The biaxial strain in the (0001) plane at which Cd2GeSnO6 (R3) attains a prescribed density

The biaxial strain in the (0001) plane is varied until the density of Cd2GeSnO6 (R3) lies within 0.008 g/cm³ of 7.473 g/cm³. The density is obtained with PET-MAD-S 1.6 in UPET 0.3.1. Only the settings -1, -0.5, 0, +0.5 and +1 % are available for calculation.

Starting at 0 %, the result is 7.528 g/cm³. The search has so far given a value that is too high. We used the fact that stretching a crystal usually lowers its density to choose the next setting. That setting is +0.5 %. The result is 7.494 g/cm³. From a straight line through the last two results, the target lies at about +0.81 %. The next run is at +1 % and gives 7.453 g/cm³. The search stops at the neighbouring settings +0.5 % and +1 %. The target of 7.473 g/cm³ lies between the two results. Neither of them is within the tolerance. We report +1 % as the closest, with 7.453 g/cm³. A straight-line estimate between the two gives about +0.76 %.